**Finding a crystal with a chosen minimum direct gap among crystals that contain indium**

The search covers 10 crystals that contain indium. Its aim is a minimum direct gap of 0.8 eV, within 0.1 eV. Each step is one calculation with r2SCAN+D3(BJ) in VASP 6.6.1. These calculations start from structures relaxed with PBEsol.

For each candidate, the mean atomic mass is known in advance:

| candidate | mean atomic mass (u) |
|---|---|
| Al2InSbAs2 (Imm2) | 73.40 |
| GaInAs2 (P-4m2) | 83.60 |
| GaInS2 (Pmn2_1) | 62.17 |
| In5As4P (R3m) | 90.48 |
| AlGaIn2Sb4 (Pm) | 101.67 |
| AlIn4As5 (R3m) | 86.09 |
| GaInAsP (R3m) | 72.61 |
| Al3In2As4P (Imm2) | 64.12 |
| In3SbP2 (Imm2) | 88.03 |
| In2SeS2 (Cc) | 74.55 |

Earlier results for crystals that contain indium show a trend. Those with a higher mean atomic mass mostly have a smaller minimum direct gap. This guides the choice of candidate.

1. For GaInAs2, the first candidate, the minimum direct gap is 0.3 eV.
2. A result that is too low calls for a lower mean atomic mass. The candidate Al2InSbAs2 has 73.40 u. It yields 1.0 eV.
3. The linear estimate from the last two results is a mean atomic mass of roughly 76.31 u. In2SeS2, with 74.55 u, is the closest of those left, and its result is 0.8 eV.

This is the crystal sought. The search stops after three runs.